**Screening crystals with the wurtzite structure by volume per atom**

Among 8 crystals with the wurtzite structure, you look for a volume per atom of 31.8 Å³, with a tolerance of 0.9 Å³. The calculations run one by one in VASP with r2SCAN. You start from the known mean atomic masses of the candidates, listed below.

| candidate | mean atomic mass (u) |
|---|---|
| InSb | 118.29 |
| BN | 12.41 |
| YSe | 83.94 |
| LiF | 12.97 |
| BP | 20.89 |
| LiCl | 21.20 |
| BAs | 42.87 |
| BSb | 66.28 |

For crystals with the wurtzite structure, previous calculations show that mean atomic mass and volume per atom mostly rise together. A higher mean atomic mass thus points to a larger volume per atom, and we choose accordingly. LiCl comes first, with a volume per atom of 20.2 Å³. The result lies below the target. You move to a higher mean atomic mass and pick BSb (66.28 u), which yields 18.1 Å³. The result for BSb moves away from the target, against the rule of thumb, so the mean atomic mass is not all that counts. The search continues. To raise the value, you take InSb, with a higher mean atomic mass (118.29 u), and obtain 35.2 Å³. To bring the value down, you take YSe, with a lower mean atomic mass (83.94 u), and obtain 31.8 Å³. The value is close enough to 31.8 Å³, so this crystal is the answer.